# Selecting, from crystals that contain calcium, a crystal of given effective electron mass

The aim is to identify which of 10 crystals that contain calcium has an effective electron mass of 0.663 mₑ, to within 0.020 mₑ. The effective electron mass is calculated with AM05 in VASP, one candidate at a time. Values of the band gap, obtained in earlier calculations, are available for all candidates and are given below.

| candidate | band gap (eV) |
|---|---|
| BaSrCa2Nb2O9 (P-3m1) | 3.091 |
| CaGeN2 (R-3m) | 0.764 |
| CaZrO3 (P4mm) | 3.451 |
| Ca2ZrSnO6 (P4/mmm) | 2.794 |
| Ba2SrCaNb2O9 (P-3m1) | 2.890 |
| CaSnBi2O6 (R-3) | 2.812 |
| CaSiAs2 (I-42d) | 0.724 |
| CaZrAl2O6 (P4/mmm) | 1.762 |
| SrCa3Nb2O9 (P-3m1) | 3.011 |
| CaS (rock salt) | 2.237 |

The choice of candidates draws on earlier results for crystals that contain calcium, which indicate that a larger band gap mostly goes together with a larger effective electron mass.

As the first candidate, CaSiAs2 is calculated, yielding an effective electron mass of 0.455 mₑ. To raise the result, a candidate with a larger band gap is selected, namely CaS (2.237 eV). It yields 0.406 mₑ. Against the expected tendency, CaS takes the value further from the target. Evidently, the band gap does not determine the outcome on its own. To raise the result, a candidate with a larger band gap is selected, namely CaZrO3 (3.451 eV). It yields 0.658 mₑ. The result matches the target of 0.663 mₑ within the tolerance, so this crystal is identified as the one sought.